## Matching a wanted formation energy within crystals of space group Cmc2_1

The target is a formation energy of -1.116 eV/atom, within 0.040 eV/atom. The candidates are 11 crystals of space group Cmc2_1. Each is calculated in turn with PBEsol in SIESTA 5.4.2.

From earlier calculations we have the following mean nearest-neighbour distances.

| candidate | mean nearest-neighbour distance (Å) |
|---|---|
| GePbO2 | 2.031 |
| Al3P2N | 2.077 |
| Na2S3 | 2.433 |
| Li2SnO3 | 1.954 |
| Al4CO4 | 1.818 |
| Li2S3 | 2.277 |
| MgGeO2 | 1.967 |
| Na2GeO3 | 1.945 |
| Si2N2O | 1.679 |
| Ga4CO4 | 1.895 |
| Mg2HgSe2S | 2.513 |

For crystals of space group Cmc2_1, mean nearest-neighbour distances and formation energies mostly rise together in earlier results. So a larger mean nearest-neighbour distance points to a higher formation energy. The choice follows this rule. The first calculation is for Li2SnO3. It yields -1.899 eV/atom. The result lies below the target. So we move to a larger mean nearest-neighbour distance. Li2S3, with 2.277 Å, gives -0.788 eV/atom. The value is too high. We choose Al3P2N, whose mean nearest-neighbour distance is smaller, at 2.077 Å. It returns -0.833 eV/atom. The result lies above the target. So we move to a smaller mean nearest-neighbour distance. MgGeO2, with 1.967 Å, gives -1.821 eV/atom. The linear estimate from the last two results is a mean nearest-neighbour distance of about 2.045 Å. The closest remaining candidate is GePbO2, with 2.031 Å. Its result is -1.132 eV/atom. This matches the target of -1.116 eV/atom. The crystal sought is found after five runs.